**Finding a set mean nearest-neighbour distance among crystals that contain bismuth**

Among 11 crystals that contain bismuth, which one has a mean nearest-neighbour distance of 1.954 Å, within 0.040 Å? PBE calculations in the unnamed code are run for one candidate at a time. Candidates and their known mean atomic mass:

```
candidate	mean atomic mass (u)
Ga2BiSb (R3m)	117.5
MnBiSO2 (P4mm)	65.6
La2AlBiO6 (P4/mmm)	61.0
GaBi (P4/nmm)	139.4
GdV2BiO8 (I-4m2)	49.7
LaSc2BiO6 (R32)	53.4
AuBiS2 (P-6m2)	117.5
Ta2NbBiO10 (Pm)	58.8
CuBi (NiAs type)	136.3
GaInBi2 (R3m)	150.6
CsBi (P2_1/c)	170.9
```

The choice follows a trend seen in earlier results for crystals that contain bismuth. There, a higher mean atomic mass mostly means a larger mean nearest-neighbour distance.

Ga2BiSb is calculated first. It gives 2.719 Å.

This is too high. The next candidate is GdV2BiO8, whose mean atomic mass is lower, at 49.7 u. It gives 1.836 Å.

The last two results, joined by a straight line, point to a mean atomic mass of about 58.8 u. Ta2NbBiO10, at 58.8 u, is the closest left. It gives 1.929 Å.

This is the one that was looked for, with the target of 1.954 Å met.